Selecting crystals of space group P321 by their formation energy

We sought the crystal among 15 crystals of space group P321 whose formation energy is −1.809 eV/atom, within 0.100 eV/atom. The formation energy was calculated for one candidate at a time with PBE in VASP. The mean nearest-neighbour distance of each candidate is known from earlier calculations and is listed below.

```
candidate	mean nearest-neighbour distance (Å)
SiGeO4	1.6742
TaNbN2	2.0963
Zn3Cu5Au4	2.6808
Si3GeO8	1.6320
Ba3Zn3As2TeO14	1.9380
SiCO4	1.4837
ZrTiSi2O8	1.7175
Ba3Zn3P2TeO14	1.8618
NbMoN2	2.0623
Zn3Cu7Au2	2.6263
Hg3WPb3Sb2O14	2.0206
Zn3WPb3Sb2O14	1.9853
AlCl3	2.3561
ZrTiO2	2.1116
Fe4Co3Ni3Pd2	2.5422
```

The search is guided by a trend seen in earlier results for crystals of space group P321. In these, a larger mean nearest-neighbour distance is mostly accompanied by a higher formation energy.

We started with NbMoN2, which gave −0.653 eV/atom. Since the value was above the target, we chose a crystal with a smaller mean nearest-neighbour distance. The choice was Si3GeO8, at 1.6320 Å, which gave −2.495 eV/atom. The last two results define a straight line that reaches the target at a mean nearest-neighbour distance of about 1.7923 Å. The nearest remaining candidate, Ba3Zn3P2TeO14 with 1.8618 Å, gave −2.214 eV/atom. The value was too low. The next candidate, Zn3WPb3Sb2O14, has a larger mean nearest-neighbour distance of 1.9853 Å, and it gave −1.433 eV/atom. A straight line through the last two results puts the target at a mean nearest-neighbour distance of about 1.9258 Å. Of the remaining candidates, Ba3Zn3As2TeO14 comes nearest, at 1.9380 Å, and it gave −1.868 eV/atom. It is therefore the crystal that was looked for. The search required five runs.